Which biaxial strain in the (10-10) plane gives ZnS (P6_3mc) the wanted band gap

This entry records a search over biaxial strain in the (10-10) plane for ZnS (P6_3mc). The target is a band gap of 2.01 eV, within 0.01 eV, and each run is a PBEsol calculation in VASP 6.6.1. The available runs cover -2, -1, 0, +1 and +2 % and nothing in between.

My first calculation is at 0 %. It gives 2.12 eV. The value is too high. With a single run I cannot tell the direction, so I make a second run at +2 %, which gives 1.89 eV.

The linear estimate from the last two points is +1.0 %. I take +1 % as the nearest available setting. It gives 2.00 eV. This result meets the target within the tolerance, and three runs were enough.

I list the runs below in the same order as I carried them out.

\begin{tabular}{lr}
\hline
strain (\%) & band gap (eV) \\
\hline
0 & 2.12 \\
2 & 1.89 \\
1 & 2.00 \\
\hline
\end{tabular}